Goal: a mean nearest-neighbour distance of 2.0157 Å for PbTiO3 (P4mm), within 0.0010 Å, by tuning the pressure. Calculations: PBEsol in Quantum ESPRESSO. My runs have to be done at one of 0, 4, 8 and 12 GPa.

Starting at 0 GPa, I get 1.9909 Å.
My starting point was already at the end of the range, and the result there was too low. That leaves only one direction to go, so the next run was 8 GPa, which gave 2.0126 Å.
The last step went the right way but not far enough, so I went further, to 12 GPa. It gives 2.0151 Å.
Close enough to 2.0157 Å. Search done.

I list every run so far below, in the order in which it was made.

```
pressure (GPa)	mean nearest-neighbour distance (Å)
0	1.9909
8	2.0126
12	2.0151
```